Locating a given Debye temperature among crystals of space group F-43m

Among 11 crystals of space group F-43m, a crystal with a Debye temperature of 431 K, to within 10 K, was sought. Candidates were calculated one after another with MACE-MPA-0, using MACE. Values of the mean atomic mass, already known for every candidate, are given in the table below.

\begin{tabular}{lr}
\hline
candidate & mean atomic mass (u) \\
\hline
MnCoOsSi & 83.05 \\
MgTaZnRe & 114.21 \\
MgCr4CdSe8 & 69.75 \\
FeCoRuSi & 60.98 \\
GaAlSb2 & 85.06 \\
AlFeNiRu & 60.65 \\
KBaHfNbO6 & 54.38 \\
MnCoIrGe & 94.68 \\
BaSrHfRuO6 & 60.05 \\
ZnAl5O8 & 23.45 \\
TiNbCo4 & 62.75 \\
\hline
\end{tabular}

The choice of candidates was guided by earlier results for crystals of space group F-43m, in which the Debye temperature was mostly lower where the mean atomic mass was higher.

The search began with BaSrHfRuO6, which gave a Debye temperature of 461 K.

As the value exceeded the target, the next candidate was TiNbCo4, whose mean atomic mass was higher at 62.75 u. The result was 410 K.

The value lay below the target, so the search moved to a lower mean atomic mass. For AlFeNiRu, with 60.65 u, the calculation gave 432 K.

The crystal was therefore the one sought, and the search concluded.